## Which biaxial strain in the (001) plane gives Li5PS4Cl2 (Amm2) the volume per atom we want?

For Li5PS4Cl2 (Amm2), which biaxial strain in the (001) plane gives a volume per atom of 18.27 Å³, within 0.02 Å³? I find out by running PET-OMAD-S calculations in UPET. You can choose among -1, -0.5, 0, +0.5 and +1 %, since these are the settings at which runs can be done.

My first run, at 0 %, gives 18.06 Å³. With the value too low, I look at what we know: stretching a crystal usually gives it more volume. This points me to +1 %, and that run gives 18.28 Å³. That is close enough to 18.27 Å³, and the search ends.